The aim is to find the biaxial strain in the (001) plane at which the band gap of ZnGa2CdCu2S6 (P1) reaches 0.759 eV, within 0.008 eV. Calculations with r2SCAN in the unnamed plane-wave code are used to answer this. Calculations are available only at -2.4, -1.2, 0, +1.2 and +2.4 %, so the question can be answered only for these settings.

The first run, at 0 %, gives 0.810 eV. This is above the target, and a single run does not show in which direction to move, so a second run is made at −2.4 %. It gives 0.853 eV.

A straight line through the last two runs reaches the target at about +2.8 %. The nearest available setting is +2.4 %, which gives 0.692 eV. Since the results at 0 % and +2.4 % bracket the target, +1.2 %, which lies between them, is tried next and yields 0.758 eV. In total four runs were needed, as this result falls within the tolerance.